We want the volume per atom of In3P2N (Pm) to be 21.99 Å³, within 0.04 Å³. The question is which biaxial strain in the (001) plane gives this. Calculations with PET-OMat-S in UPET 0.3.1 answer it. The runs can be done at -2.4, -1.6, -0.8 and 0 %. No other settings are possible.

We start at 0 %. The result is 22.50 Å³. We have a value that is too high. It is known that stretching a crystal usually gives it more volume. This points to -0.8 % as the next setting. That run gives 22.24 Å³.

By a linear estimate, the target is reached at about -1.57 %. We take -1.6 %, the nearest setting. The run gives 21.98 Å³. The target of 21.99 Å³ is reached within the tolerance. The search ends after three runs.